Using PBEsol in Quantum ESPRESSO 7.5, we search for the pressure at which the lattice parameter a of Li2LaIn (Heusler) equals 6.93 Å, give or take 0.01 Å. Calculations are available only at 0, 0.5, 1 and 2 GPa, so the answer has to be one of these settings.

A first calculation at 0.5 GPa yields 7.00 Å. Because pressure usually shortens the lattice parameters and the current value is too high, the search moves to 2 GPa. The result there is 6.93 Å. That settles it: 2 GPa gives 6.93 Å, close enough to 6.93 Å.